### Among films with (001) faces, a crystal with the right ionisation energy

Calculations with PBE in VASP, one candidate at a time, are used to find which of 14 films with (001) faces has an ionisation energy of 4.54 eV, allowing 0.10 eV. Earlier calculations already provide the band gap of each candidate, listed in the table below.

| candidate | crystal structure | film | band gap (eV) |
|---|---|---|---|
| MgO(001) | Pm-3n | 6.6 Å | 0.386 |
| CdAs(001) | Pbca | 8.2 Å | 0.670 |
| MgTa2O6(001) | P4_2/mnm | 9.3 Å | 2.627 |
| MgC2(001) | I4/mmm | 8.4 Å | 2.696 |
| PbSe(001) | rock salt | 12.4 Å | 1.041 |
| TiO2(001) | C2/m | 12.7 Å | 2.480 |
| CsAgCl2(001) | Cmcm | 8.7 Å | 2.710 |
| AlN(001) | rock salt | 12.2 Å | 3.334 |
| TeO2(001) | P2_12_12_1 | 8.8 Å | 2.862 |
| PbS(001) | rock salt | 14.7 Å | 0.852 |
| LiCl(001) | rock salt | 12.9 Å | 5.865 |
| HfSiO4(001) | I4_1/a | 10.5 Å | 4.549 |
| GeO2(001) | P4_2/mnm | 8.7 Å | 0.464 |
| Ge3SeO5(001) | – | 11 Å, Se at the surface | 1.220 |

In earlier calculations on films with (001) faces, a larger band gap has mostly been accompanied by a higher ionisation energy, which gives the search a sensible direction.

The calculation begins with MgO(001) and returns 4.23 eV. Since the value is below the target, the search moves to a crystal with a larger band gap, namely PbS(001) (0.852 eV), which gives 4.39 eV. Following a straight line through the last two points leads to a band gap of about 1.289 eV. The best match left is Ge3SeO5(001), with 1.220 eV, and the calculation returns 6.31 eV. On a linear estimate from the last two results, the target lies at a band gap near 0.881 eV. PbSe(001), with 1.041 eV, is the closest of the remaining crystals and gives 4.53 eV. This is within the tolerance of the target value, so this crystal is the answer.